Target Young's modulus: a search among crystals that contain gallium

This workflow searches 10 crystals that contain gallium for a Young's modulus of 195 GPa, accepting results within 6 GPa. Each candidate is calculated in turn with PET-OMAD-S in UPET. For reference, the table below lists the formation energy of every candidate, taken from earlier calculations.

| candidate | structure | formation energy (eV/atom) |
|---|---|---|
| AlGaHgTe4 | I-4 | -0.2946 |
| GaAgTeSe | P3m1 | -0.1436 |
| ZnGaInTe4 | I-4 | -0.3279 |
| Sc7GaN8 | P-6m2 | -1.7412 |
| Al3Ga2BN6 | P3m1 | -0.9945 |
| GaMoAs | I4mm | -0.2526 |
| Ga3InAsN3 | P3m1 | -0.1696 |
| Ga5InSb2As4 | Pm | -0.2000 |
| Al3Ga2Sb3As2 | Cm | -0.1985 |
| Y6GaPbBC | P4mm | -0.4816 |

In earlier results for crystals that contain gallium, crystals whose formation energy is higher mostly have a Young's modulus that is lower. This trend steers the search.

1. For the first candidate, Al3Ga2Sb3As2, the result is 77 GPa.
2. As the value falls short of the target, a crystal with a lower formation energy is chosen next. This is Al3Ga2BN6, at -0.9945 eV/atom, and the result is 197 GPa.

This is the crystal the search was looking for, so it ends here.